## Finding the biaxial strain in the (001) plane that gives Ti2AlCu (Pmmm) a target mean nearest-neighbour distance

The target is a mean nearest-neighbour distance of 2.6631 Å for Ti2AlCu (Pmmm), within 0.0060 Å. We calculate with PET-OMat-S in UPET 0.3.1 to locate the biaxial strain in the (001) plane that gives it. Runs are available at -1.5, 0, +1.5 and +3 % and at no other setting.

At 0 %, the first calculation yields 2.6009 Å. Since the value falls short of the target and one run gives no direction, we add a run at +1.5 %. It returns 2.5711 Å. The value moves away from the target, so the next run lies on the other side, at −1.5 %, and yields 2.6642 Å. The value is close enough to the target, so the search concludes after three runs.